The question is at which pressure the lattice parameter c of Cu3Pd3Sn2 (R-3m) equals 21.6353 Å, to within 0.0300 Å. It is answered by r2SCAN calculations carried out in VASP. Runs are available only at the following settings: 0, 4, 8 and 16 GPa.

At 0 GPa, the calculated value is 21.8527 Å.

As pressure usually shortens the lattice parameters, a value that is too high indicates on which side to continue. The next run uses 4 GPa and yields 21.6465 Å. The result agrees with the target of 21.6353 Å within the tolerance. The search is complete after two runs.